We want to find the thickness of a film with (0001) faces at which ZnSnO3 (R-3) attains a mean nearest-neighbour distance of 1.951 Å, to within 0.004 Å. This is done with a series of calculations using SevenNet-0 in SevenNet 0.13.0. A run is possible at each of 4.8, 9.5, 14.3 and 19.1 Å, and these are the only settings we can use.

We begin at 9.5 Å, where the calculation yields 2.002 Å. The result is too high, but a single run leaves the direction open. A second calculation at 19.1 Å gives 2.029 Å.

That step was in the wrong direction, and a run on the other side, at 4.8 Å, yields 1.953 Å. The result is close enough to the target value of 1.951 Å to fall within the tolerance, and the search is complete after three runs.

The table below lists all of the runs described above, in the order in which they were made.

```
thickness (Å)  mean nearest-neighbour distance (Å)
9.5                                          2.002
19.1                                         2.029
4.8                                          1.953
```